This search runs through 8 crystals of space group I-42m that contain nitrogen one at a time, calculating the effective electron mass with PBE in VASP, until one gives 0.102 mₑ within 0.020 mₑ.

Known values of the band gap, from previous calculations, for all candidates:

```
candidate    band gap (eV)
ScAlIn2N4             1.55
AlGaIn2N4             0.65
Sr3Li4PbN4            0.73
AlIn2BN4              0.79
YAlIn2N4              1.09
GaAl3N4               3.31
Al4As3N               0.68
K2Li2HfTiN4           2.00
```

Among crystals of space group I-42m that contain nitrogen, a larger band gap has mostly gone with a larger effective electron mass in earlier results. The search uses this as a guide.

The search starts with K2Li2HfTiN4, which gives 0.727 mₑ. The result exceeds the target. Next comes Al4As3N, whose band gap is smaller at 0.68 eV. Result: 0.155 mₑ. Above target, so the next candidate is AlGaIn2N4, with a smaller band gap of 0.65 eV. It gives 0.098 mₑ. The crystal meets the criterion, so no further candidate is needed. Total: three runs.